Matching a wanted minimum direct gap within a set of crystals of three elements

We look for a minimum direct gap of 4.2 eV, within 0.2 eV, among 16 crystals of three elements. Each candidate is calculated separately. The method is GLLB-SC, the program GPAW 26.7.0. The crystal structures were relaxed beforehand with r2SCAN. The mean atomic mass is already known for every candidate. The table lists it.

```
candidate         mean atomic mass (u)
MgAl2C2 (P-3m1)                     20
Ga2BP3 (Imm2)                       41
Ge2Bi2Se5 (Cm)                     106
MgZn3Te4 (P3m1)                     91
AlIn2Sb3 (Imm2)                    104
Ba5Se4S (Immm)                     103
MgCdS2 (R-3m)                       50
MgGeAs2 (I-42d)                     62
Si2Ge3Sn (I-4m2)                    65
AlInAs2 (I-42d)                     73
Al2GaAs3 (Imm2)                     58
SrAsH (R3m)                         55
Ge2SnN4 (R3m)                       46
GeSnTe2 (R-3m)                     112
Al2GaAs3 (I-4m2)                    58
MgHCl (P6_3/mmc)                    20
```

For crystals of three elements, earlier results link mean atomic mass and minimum direct gap. Where the mean atomic mass is higher, the minimum direct gap is mostly smaller. This helps us pick candidates.

The search begins with Ge2SnN4, which gives 2.0 eV.

This is too low. So we pick a crystal with a lower mean atomic mass: MgAl2C2, with 20 u. It gives 4.4 eV.

This is the crystal we want. It took two runs to find it.